This section looks for the share of Ni replaced by Cu that brings the density of states near the Fermi level of CoNi6Pt (P4/mmm) to 1.1 states/eV per atom within 0.1 states/eV per atom. Each run is a PBE calculation in VASP 6.6.1. Calculations are limited to this set: 0, 16.7, 66.7 and 91.7 %.

We start at 91.7 % and get 0.8 states/eV per atom. The first run used the setting at one end of the range, and its result was too low. That leaves only the settings on one side, so the next run uses 16.7 %, which gives 1.4 states/eV per atom. A straight line through the last two runs reaches the target at about 54 %. The nearest setting available is 66.7 %, which gives 1.1 states/eV per atom. This value is close enough to the target, and we stop after three runs.